Candidates for a given density of states near the Fermi level from crystals of space group I-4m2

We look for a crystal among 11 crystals of space group I-4m2 whose density of states near the Fermi level is 0.45 states/eV per atom, to within 0.01 states/eV per atom. Each candidate is calculated in turn, using PW91 in FLEUR MaX-R8.1. Before these calculations, all structures had been relaxed with PBE.

Each candidate's mean atomic mass is already known. The table below shows these values.

| candidate | mean atomic mass (u) |
|---|---|
| NiPtGe | 108.8 |
| TiNbO4 | 34.1 |
| Al2InSb2N | 71.1 |
| YCoCuP2 | 54.7 |
| InSi | 71.5 |
| AlSb | 74.4 |
| TiSi | 38.0 |
| ZnNiPCl | 47.6 |
| SiGe | 50.4 |
| Ge5Sn | 80.3 |
| TiWO4 | 49.3 |

Within crystals of space group I-4m2, the mean atomic masses and densities of states near the Fermi level from earlier results mostly move in opposite directions. A higher mean atomic mass thus points to a lower density of states near the Fermi level. This guides which candidate is tried next. The first candidate is YCoCuP2. Its density of states near the Fermi level comes out as 0.34 states/eV per atom. The result falls short of the target. So we choose TiSi, whose mean atomic mass is lower at 38.0 u. Its result is 0.40 states/eV per atom. The target is higher than this result. A candidate with a lower mean atomic mass is therefore chosen. TiNbO4, at 34.1 u, gives 0.59 states/eV per atom. The search ends here without a match. The results so far and the search rule place the wanted crystal at a mean atomic mass between 34.1 u and 38.0 u. None of the untried candidates has a mean atomic mass in that range. The closest result was that of TiSi, at 0.40 states/eV per atom.